Among 12 crystals of space group R3m that contain sulfur, I searched for one with a mean nearest-neighbour distance of 2.833 Å, within 0.020 Å. The calculations used PBE+D3(BJ) in VASP, one candidate per run. Below is the mean atomic mass of each candidate, known before the search.

| candidate | mean atomic mass (u) |
|---|---|
| Al4TeSe2S | 53.19 |
| NbReSe2S2 | 83.53 |
| HfTeS | 112.72 |
| In4TeSe2S | 97.11 |
| Sn4TeSeS6 | 72.81 |
| SnTeS | 92.79 |
| Ga4Se3S | 68.48 |
| Ga4TeSe2S | 74.56 |
| Bi2Sb2Te2Se3S | 118.57 |
| TiSeS | 52.97 |
| Al4Se3S | 47.11 |
| LiBS2 | 20.47 |

Among crystals of space group R3m that contain sulfur, a higher mean atomic mass mostly goes with a larger mean nearest-neighbour distance. That is what earlier results show. It guided my choice here.

The search began with Ga4Se3S. That gives 2.436 Å. This falls short. HfTeS has a higher mean atomic mass, 112.72 u, so I tried it next. It gives 2.646 Å. The value is too low. Next came Bi2Sb2Te2Se3S, with a higher mean atomic mass of 118.57 u. That gives 2.852 Å. That matches the target of 2.833 Å. The search ends with this crystal, after three runs.